## Which of the crystals of space group Imm2 that contain sulfur has the wanted maximum zone-centre phonon frequency without LO shift

Here we search 13 crystals of space group Imm2 that contain sulfur for a maximum zone-centre phonon frequency without LO shift of 467 cm⁻¹, allowing 10 cm⁻¹. The calculations use PET-OMat-S in UPET 0.3.1 and treat one candidate at a time. The following table shows the mean atomic mass for all candidates, taken as known.

| candidate | mean atomic mass (u) |
|---|---|
| Al2Se2S | 49 |
| Cd3TeSeS | 96 |
| Ga2Se2S | 66 |
| Pb3TeSeS | 143 |
| MgCdHg3S5 | 90 |
| Sb2As2Te4SeS | 101 |
| Sn3TeSeS | 99 |
| Ge3TeSeS | 76 |
| Cs2MnFeS4 | 63 |
| ZnHg2SeS2 | 102 |
| Mg3Pb2SeS4 | 69 |
| MgCd2Te2S | 89 |
| Mn2HgS3 | 68 |

In earlier results for crystals of space group Imm2 that contain sulfur, crystals whose mean atomic mass is higher mostly have a maximum zone-centre phonon frequency without LO shift that is lower. This gives us a reasonable order in which to try the candidates.

We start the search with ZnHg2SeS2 and obtain 285 cm⁻¹. This is too low, so we turn to a crystal with a lower mean atomic mass: Al2Se2S, whose mean atomic mass is 49 u. It gives 471 cm⁻¹. That matches the target of 467 cm⁻¹, so this is the crystal we wanted, and the search is complete after two runs.